### Selecting from crystals that contain hafnium by formation energy

Which of 11 crystals that contain hafnium has a formation energy within 0.1000 eV/atom of -0.6682 eV/atom? Candidates are calculated one by one with r2SCAN in VASP 6.6.1. Earlier calculations give the mean nearest-neighbour distance for every candidate, as shown in the following table.

```
candidate    structure  mean nearest-neighbour distance (Å)
HfPdTe2S2         P2/m                                 2.59
HfAl2Ru          F-43m                                 2.73
Hf5TiN6           C2/m                                 2.23
Mg4HfSnO8         P2/m                                 2.03
Hf6GeSnC6          R3m                                 2.18
Hf2SnPb3O9      P4/mmm                                 2.22
ZrHfTi2Si8        Amm2                                 2.52
HfIn2CdO6        P-6m2                                 2.07
Y3ScZrHfO10         Cm                                 2.10
Hf2Nb2CN3         P4mm                                 2.18
HfTi2SnO8           P2                                 1.95
```

The choice is guided by earlier results for crystals that contain hafnium: a higher formation energy is mostly found where the mean nearest-neighbour distance is larger. The first calculation, for Hf2SnPb3O9, yields a formation energy of -2.4172 eV/atom. The value falls short of the target, so the search moves to a larger mean nearest-neighbour distance. HfPdTe2S2, at 2.59 Å, gives -0.7115 eV/atom. The value falls inside the tolerance. This is the crystal the search was for.